Selecting one of the crystals that contain antimony by its band gap

The search covered 10 crystals that contain antimony, and the aim was a band gap of 0.49 eV, within 0.10 eV. The band gap was obtained for each candidate in turn with HSE06+D3(BJ) in the unnamed code. The atomic positions and cells had been relaxed with PBEsol before the present calculations were made. For every candidate, the mean atomic mass had been known beforehand. The values are given below.

```
candidate	mean atomic mass (u)
La2TaSbO8 (Cm)	59.0
B3Sb2P (P3m1)	51.2
Zr4Sb4C (I4/mmm)	96.0
In5SbAs2P2 (Imm2)	90.8
GaIn3Sb3N (Pmm2)	99.2
Ga5SbAs2P2 (Imm2)	68.2
TaSbO5 (Pm)	54.7
Al5SbAs2P2 (Imm2)	46.8
AlGa2SbP2 (Imm2)	58.4
Li4CuAuSb2 (R3m)	66.5
```

Among crystals that contain antimony, a higher mean atomic mass had mostly gone with a smaller band gap in earlier results. The choice of candidates followed this trend.

The first candidate was AlGa2SbP2, whose band gap came out at 1.46 eV.

As the value was above the target, Ga5SbAs2P2 was calculated next, having a higher mean atomic mass, 68.2 u. It gave 1.29 eV.

The value lay above the target. The next candidate therefore had a higher mean atomic mass: In5SbAs2P2, with 90.8 u, which gave 0.55 eV.

This result met the target of 0.49 eV within the tolerance, so the crystal sought had been identified after three runs.